# Screening crystals that contain fluorine for a target density

Using MACE 0.3.16 with MACE-MPA-0, the density is calculated for one of 12 crystals that contain fluorine after another, until one comes within 0.1 g/cm³ of 4.2 g/cm³. For every candidate, the mean atomic mass is known in advance. Here it is:

| candidate | mean atomic mass (u) |
|---|---|
| MgFeF4 (Cmmm) | 26 |
| MnNiF6 (R-3) | 28 |
| K2TeBrF6 (Fm-3m) | 40 |
| KLuF4 (R-3m) | 48 |
| NbTeF2 (P4/mmm) | 65 |
| ZrCoF6 (Fm-3m) | 33 |
| Li4Cl3F (Pm-3m) | 19 |
| MgCd3F8 (Immm) | 43 |
| LiCoF4 (I4_1/amd) | 24 |
| RbF (CsCl type) | 52 |
| CaLiAlF6 (P-31c) | 21 |
| KCdF3 (cubic perovskite) | 42 |

As a guide, earlier results show that crystals that contain fluorine with a higher mean atomic mass mostly have a higher density.

1. The search starts with K2TeBrF6, which gives 2.9 g/cm³.
2. That is below the target. Next comes NbTeF2, with a higher mean atomic mass of 65 u, and it gives 4.7 g/cm³.
3. That is above the target. Next comes RbF, with a lower mean atomic mass of 52 u, and it gives 4.2 g/cm³.

That matches 4.2 g/cm³ within the tolerance, so this crystal is the one sought, found after three runs.